### Locating the biaxial strain in the (010) plane that yields a desired density for ZnHg2Te3 (Imm2)

For ZnHg2Te3 (Imm2), we vary the biaxial strain in the (010) plane until the density matches 7.43 g/cm³ to within 0.01 g/cm³, calculated with Stillinger-Weber in LAMMPS 22 Jul 2025. Only the settings -0.75, 0, +0.75 and +1.5 % are admissible for the calculations.

The first run, at 0 %, gives 7.39 g/cm³. -0.75 % is chosen next because the value is too low and stretching a crystal usually lowers its density. This run gives 7.45 g/cm³. The search ends without a matching setting. Adjacent settings -0.75 % and 0 % bracket the target of 7.43 g/cm³, yet both miss the tolerance. The nearer result belongs to -0.75 % (7.45 g/cm³), and interpolation gives an estimate of about -0.50 %.